# Adjusting biaxial strain in the (111) plane to set the minimum optical phonon frequency of Si (diamond)

Calculations with PBEsol in ABINIT were used to find the biaxial strain in the (111) plane that brings the minimum optical phonon frequency of Si (diamond) to 499.6 cm⁻¹ within 2.0 cm⁻¹. The computed settings are restricted to -2, -1, +1 and +2 %.

The initial calculation at −1 % yields 514.5 cm⁻¹. The value is too high. To determine the direction of change, a second run at +2 % was made, which gives 489.8 cm⁻¹. The last two results, connected by a straight line, meet the target at about +0.8 %. At +1 %, the closest available setting, the result is 499.9 cm⁻¹. The deviation from the target of 499.6 cm⁻¹ is within the tolerance, and the search ends after three runs.

Table of all runs, in order of execution:

| strain (%) | min. optical phonon at Γ (cm⁻¹) |
|---|---|
| −1 | 514.5 |
| 2 | 489.8 |
| 1 | 499.9 |